**Which of the films with (11-20) faces has the wanted ionisation energy**

The task is to find, among 15 films with (11-20) faces, one with an ionisation energy of 4.467 eV, give or take 0.060 eV. Each candidate is calculated in turn with PBE+D3 in CP2K 2026.2. Before these calculations, the structures had already been relaxed with PBEsol.

The following table shows the band gap of each candidate. These values come from earlier calculations.

| candidate | crystal structure | film | band gap (eV) |
|---|---|---|---|
| Cd2TeSe(11-20) | R3m | 8.9 Å | 1.424 |
| MgZnSe2(11-20) | – | 8 Å, Se at the surface | 2.292 |
| Mg2ZnO3(11-20) | P-3m1 | 9.0 Å | 1.354 |
| AlInO3(11-20) | R3c | 7.7 Å | 1.806 |
| Mg2Zn2Se3O(11-20) | – | 8 Å, O at the surface | 1.673 |
| Al2InP3(11-20) | P3m1 | 5.9 Å | 0.559 |
| AlInCu2O4(11-20) | P-3m1 | 4.6 Å | 0.286 |
| Ga2In3As2P3(11-20) | R3m | 6.1 Å | 0.496 |
| Al2SbAs(11-20) | P3m1 | 6.3 Å | 0.529 |
| SiGe3Sn2(11-20) | P3m1 | 6.3 Å, H-capped | 1.217 |
| Si3GeSn2(11-20) | P3m1 | 6.2 Å, H-capped | 1.489 |
| MgGeAsP(11-20) | R3m | 8.0 Å | 0.401 |
| Al4InP5(11-20) | R3m | 7.8 Å | 1.387 |
| Al2GaN3(11-20) | P3m1 | 7.8 Å | 2.077 |
| Hg2SeS(11-20) | P3m1 | 6.4 Å | 1.285 |

In earlier results for films with (11-20) faces, those with a larger band gap mostly had a higher ionisation energy. This rule shapes which candidate comes next. The first candidate is Mg2Zn2Se3O(11-20). Its ionisation energy comes out at 5.421 eV. The result is too high. The next pick is Al2InP3(11-20), with a smaller band gap of 0.559 eV. It returns 5.640 eV. The guide misleads here. The result for Al2InP3(11-20) moved away from the target, showing that the band gap is not everything. We keep going. Since the result is above the target, the next candidate has a smaller band gap. The choice is MgGeAsP(11-20) (0.401 eV), which gives 4.946 eV. Drawing a straight line through the last two results suggests a band gap of about 0.292 eV. Next is AlInCu2O4(11-20), which comes nearest with 0.286 eV. It returns 4.439 eV. That result is close enough to the target of 4.467 eV. The search ends with this crystal.